Finding a crystal with the right transverse speed of sound among crystals of space group P3m1

We want to find, among 9 crystals of space group P3m1, a crystal with a transverse speed of sound of 3.3 km/s, allowing 0.1 km/s either way. The transverse speed of sound is calculated for one candidate after another with PET-OMAD-S in UPET. For every candidate, the mean atomic mass is already known. The table lists it.

```
candidate	mean atomic mass (u)
Ga4SbAs3	78
Al3CuPt	68
MgZnCdSe3	73
Hf2TiC2N	74
TaW5CN5	99
Zn3Be3Se5S	54
InCuAgPd	98
TaNb3Si2C6	49
Lu2Au2GeSn	156
```

When we look at earlier results for crystals of space group P3m1, a higher mean atomic mass tends to go with a lower transverse speed of sound. That gives us a sensible way to choose.

The first candidate is TaW5CN5, and its transverse speed of sound comes out as 1.4 km/s. We are below the target, so we go to TaNb3Si2C6, whose mean atomic mass of 49 u is lower. This gives 3.3 km/s. This is within the tolerance of the target, so this crystal is the one we were looking for.